Among 13 films with (010) faces that contain silicon, we look for one with a work function of 2.051 eV, within 0.080 eV, calculating the work function with PBEsol in GPAW for one candidate at a time. For reference, the table below lists the mean nearest-neighbour distance of each candidate, taken from earlier calculations.

```
candidate       crystal structure                     film  mean nearest-neighbour distance (Å)
TiPdSi2(010)               P2_1/m                    7.0 Å                                 2.42
MnCoSi(010)                  Pnma                    5.4 Å                                 2.30
TiVSi4(010)                  Amm2                    3.5 Å                                 2.45
Ba2SiGe(010)                 Amm2                   10.0 Å                                 2.90
Si3Ge3SnC(010)                 Cm                   11.4 Å                                 2.15
Ti5Si2Ge8(010)                  –  11 Å, Si at the surface                                 2.59
Y2Al2SiGe(010)               Amm2                    4.0 Å                                 2.67
SrCaSi(010)                  Pnma                    4.9 Å                                 2.93
WMoSi4(010)                P2_1/m                    9.0 Å                                 2.53
Pt2SiGe(010)               P2_1/m                    5.5 Å                                 2.41
TaW3Si8(010)                 Cmmm                   11.8 Å                                 2.55
Ni2SiGe(010)               Pmn2_1                    5.3 Å                                 2.32
PtIrSi2(010)               Pmc2_1                    6.0 Å                                 2.32
```

Earlier work on films with (010) faces that contain silicon shows that their mean nearest-neighbour distance and work function mostly move in opposite directions: a larger mean nearest-neighbour distance tends to mean a smaller work function. This informs our choice.

For MnCoSi(010), the first candidate, we obtain 4.757 eV. Since the value is too high, the next candidate should have a larger mean nearest-neighbour distance. We chose SrCaSi(010), with 2.93 Å, and found 2.106 eV. This is close enough to 2.051 eV to satisfy the tolerance, and we take this crystal as the result.